# A target estimated Vickers hardness among crystals of space group Cm

Among 14 crystals of space group Cm, we look for one whose estimated Vickers hardness is 7.3 GPa, to within 0.3 GPa. Each candidate is calculated in turn with PET-OMat-S, using UPET.

For each candidate, the mean nearest-neighbour distance is already known from previous calculations, and the table below gathers them.

| candidate | mean nearest-neighbour distance (Å) |
|---|---|
| Al3Ga2In3PN7 | 1.992 |
| Al2Ga3As4P | 2.445 |
| Al4InAs2P3 | 2.426 |
| Al3GaIn4N8 | 1.986 |
| Ga4In2As3P3 | 2.453 |
| Ge13C3 | 2.223 |
| AlGa5N6 | 1.945 |
| AlGa4InAs5P | 2.468 |
| Ga4In2AsN5 | 2.049 |
| Si3Ge3Sn2 | 2.489 |
| In6SbAs5 | 2.693 |
| Al2Ga3Sb2As2P | 2.495 |
| SiGe3Sn2 | 2.528 |
| Al3Ga2Sb2As3 | 2.524 |

Among crystals of space group Cm, a larger mean nearest-neighbour distance has mostly gone together with a lower estimated Vickers hardness in earlier results, and the search makes use of this. Starting with Al4InAs2P3, we find an estimated Vickers hardness of 6.0 GPa. Since the value is too low, the next candidate is Ge13C3, with a smaller mean nearest-neighbour distance of 2.223 Å. Its result is 7.3 GPa. This crystal satisfies the search, which ends here after two runs.